## Screening of crystals that contain copper for a target density

Among 16 crystals that contain copper, one with a density of 7.766 g/cm³, within 0.200 g/cm³, is sought. The density is calculated for one candidate at a time at the PBE level with SIESTA.

The following table gives the mean atomic mass of each candidate, which is known in advance.

```
candidate	structure	mean atomic mass (u)
AlCu3Ag	R3m	65
Co2NiCu	Cmmm	60
Cs2CuAgO2	C2/m	78
In3CuAu2PdSn	Pmm2	128
Cu2PdSn	F-43m	88
NbCu	NiAs type	78
LaCu2Ge2	I4/mmm	82
ZnCuO2	P-6m2	40
In3Cu2Ag2Sn	Pmm2	101
Cu5AuSn2	Amm2	94
Cu2PtRh	P4mm	106
In2CuSn	P-3m1	103
AlCuAgPt	F-43m	98
Al2CoCu	Heusler	44
TiCuAgRu	I-4m2	80
Al3NiCu	P3m1	41
```

Candidates are selected on the basis that, for crystals that contain copper, earlier results mostly link a higher mean atomic mass with a higher density.

For TiCuAgRu, chosen as the starting candidate, the density is found to be 9.100 g/cm³. Since this result is too high, a crystal with a lower mean atomic mass is selected next: AlCu3Ag, with 65 u, which gives 7.756 g/cm³. This crystal is therefore the one sought, and the search was ended after two runs.